# Selection of crystals with the rutile structure by density

The aim was to find which of 14 crystals with the rutile structure had a density of 4.1 g/cm³, within 0.2 g/cm³. The density was calculated for one candidate at a time with r2SCAN in the unnamed plane-wave code. Known values of mean atomic mass for the candidates are listed below.

| candidate | mean atomic mass (u) |
|---|---|
| MnO2 | 28.98 |
| SiO2 | 20.03 |
| MgH2 | 8.77 |
| PtSe2 | 117.67 |
| RuO2 | 44.36 |
| TiO2 | 26.62 |
| PbSe2 | 121.71 |
| PbO2 | 79.73 |
| TiTe2 | 101.02 |
| Si2Sb | 59.31 |
| Sn2P | 89.46 |
| ZrSi2 | 49.13 |
| Sn2O | 84.47 |
| WSe2 | 113.93 |

Among crystals with the rutile structure, a higher mean atomic mass mostly went with a higher density in earlier results, and the search made use of this.

TiTe2 was taken as the first candidate. Its density was 5.9 g/cm³. Since the value was too high, PbO2 was calculated next, as its mean atomic mass of 79.73 u was lower. The result was 9.4 g/cm³. Against expectation from the mean atomic mass, the result for PbO2 moved away from the target. The search continued with other candidates. Being too high, this pointed to a crystal with a lower mean atomic mass. The choice was MgH2, with 8.77 u, and it gave 1.4 g/cm³. A straight line through the last two results put the target at a mean atomic mass of about 32.72 u. Of the crystals left, MnO2 came nearest (28.98 u), and it gave 5.3 g/cm³. The straight line through the two latest results met the target at a mean atomic mass of about 22.76 u, and SiO2, at 20.03 u, was the nearest candidate left. It gave 4.3 g/cm³. This was the crystal that had been looked for, and the search ended after five runs.